Finding the thickness of a hydrogen-capped film with (10-10) faces that gives C (P6_3/mmc) a chosen ionisation energy

This search looks for the thickness of a hydrogen-capped film with (10-10) faces that gives C (P6_3/mmc) an ionisation energy of 3.5 eV. The tolerance is 0.1 eV. Each run uses revPBE in GPAW. The structures used here come from an earlier relaxation with PBE. Settings are fixed in advance. They are 4.4, 8.7, 13.1 and 17.4 Å, and runs are possible at these only.

First run: at 13.1 Å, the value is 2.8 eV. The value is below the target. One run does not show which way to go. So a second run is made at 8.7 Å, giving 3.0 eV. The value moved toward the target but stopped short. So the next run goes further, to 4.4 Å. The result is 3.5 eV. The target is met. The search ends here, after three runs.